# Tuning the density of SnPbO3 (cubic perovskite) by pressure

At which pressure does the density of SnPbO3 (cubic perovskite) reach 9.504 g/cm³, within 0.020 g/cm³? This was determined by r2SCAN calculations in VASP 6.6.1. Calculations are available only at 0, 2.5, 5 and 7.5 GPa.

At 5 GPa, the initial calculation yields 9.389 g/cm³. So far the value is too low. It is known that pressure raises the density. The search therefore continues with 7.5 GPa, and the result is 9.507 g/cm³. The tolerance is satisfied with this run, which concludes the search after two runs. By interpolation between the calculated points, the value 9.504 g/cm³ corresponds to approximately 7.44 GPa.